## Selecting from crystals that contain sulfur by refractive index

Question: which of 12 crystals that contain sulfur has a refractive index of 2.50, within 0.04? The refractive index is calculated one candidate at a time with r2SCAN in the unnamed plane-wave code. The crystal structures had been relaxed with PBEsol before these calculations.

The candidates and their band gaps, as found in earlier calculations, are as follows.

```
candidate           band gap (eV)
Bi4SeS5 (P2_1/m)             1.35
ScTlS2 (P6_3/mmc)            1.14
Li4Cd2GeSnS8 (Pm)            2.63
Li2CdSnS4 (Pmn2_1)           2.48
GaInS3 (R-3)                 1.11
AgGaS2 (I-42d)               1.51
NbCu3S4 (P-43m)              1.83
VCu3S4 (P-43m)               1.21
TaCu3S4 (P-43m)              2.09
MgZnS2 (P-4m2)               3.27
Li2CdGeS4 (Pmn2_1)           2.87
InBiS3 (R3c)                 1.60
```

Among crystals that contain sulfur, a larger band gap has mostly gone with a lower refractive index in earlier results. The search uses this to pick candidates. The search starts at Bi4SeS5, which gives a refractive index of 3.67. Above target. Next is MgZnS2, with a larger band gap of 3.27 eV: 2.13. Linear estimate: target near band gap 2.81 eV. Li2CdGeS4, at 2.87 eV, is closest among those left and gives 2.14. The result is too low. Moving to a smaller band gap, Li2CdSnS4 at 2.48 eV gives 2.15. Too low, so a crystal with a smaller band gap is next: NbCu3S4 (band gap 1.83 eV). It gives 2.51. Result for NbCu3S4: 2.51, which meets the target.